Among 12 films that contain indium, one is sought whose surface energy equals 1.007 J/m² to within 0.060 J/m². Candidates are calculated in turn with PBEsol, using Quantum ESPRESSO 7.5. Listed below is the mean nearest-neighbour distance of each candidate, as found in earlier calculations.

```
candidate        crystal structure    film  mean nearest-neighbour distance (Å)
Sc2InN3(100)                  C2/m  20.4 Å                                2.222
AlGaInP3(010)                   Cm   5.9 Å                                2.371
AlGaInN3(001)                 P2_1  14.7 Å                                1.917
AlIn2Sb3(100)                I-4m2   4.5 Å                                2.709
Al3Ga2InN6(010)                 Cm   4.8 Å                                1.854
YScInN3(110)                  I4mm   7.0 Å                                2.234
In2CdSe4(101)                I-42m  15.5 Å                                2.565
GaInN2(11-20)                  R3m   8.4 Å                                1.957
AlGaIn2P4(010)                  Cm  10.0 Å                                2.387
Al3In2As4P(010)               Imm2   6.2 Å                                2.479
AlInP2(11-20)                  R3m   6.0 Å                                2.389
InSb(110)              zinc blende   4.6 Å                                2.781
```

Among films that contain indium, a larger mean nearest-neighbour distance has generally gone together with a lower surface energy in earlier results, and the search makes use of this.

AlGaIn2P4(010) is calculated first and gives 0.661 J/m².

Since the value is too low, Sc2InN3(100) is calculated next, its mean nearest-neighbour distance (2.222 Å) being smaller. The result is 1.065 J/m².

The search thus ends with this crystal, whose value matches the target of 1.007 J/m² within the tolerance.